**Reaching a target band gap for AlN (wurtzite) by varying the biaxial strain in the (10-10) plane**

To find the biaxial strain in the (10-10) plane for which the band gap of AlN (wurtzite) equals 4.115 eV within 0.006 eV, we run a series of PBEsol calculations in Quantum ESPRESSO. Runs are only possible at the following settings: -0.5, 0, +0.5 and +1 %.

At +0.5 %, the starting point, the result is 4.038 eV. The value is below the target. One run alone cannot tell us the direction, so we try +1 % next and obtain 3.998 eV.

A linear estimate from the last two results puts the target near -0.46 %. We therefore run at -0.5 %, the closest available setting, and obtain 4.111 eV. This meets the tolerance, and the search ends here, having taken three runs in total.

The runs discussed so far are gathered below, listed in the sequence in which they were done.

\begin{tabular}{lr}
\hline
strain (\%) & band gap (eV) \\
\hline
0.5 & 4.038 \\
1 & 3.998 \\
-0.5 & 4.111 \\
\hline
\end{tabular}